Search for the strain along [010] under uniaxial stress that gives LaCuS2 (P2_1/c) a target transverse strain

Target: a transverse strain of 0.372 % for LaCuS2 (P2_1/c), within 0.070 %, reached by adjusting the strain along [010] under uniaxial stress. Each run is a PBEsol calculation in GPAW 26.7.0. Runs can be performed at the following settings only: -2, -1, +1 and +2 %.

The search begins at -2 %, which gives 0.726 %. So far the result is too high. It is known that a crystal that is stretched in one direction usually shrinks across it. The next setting was therefore -1 %, which gave 0.358 %. This result lies within the tolerance, so no further runs are needed. Total: two runs.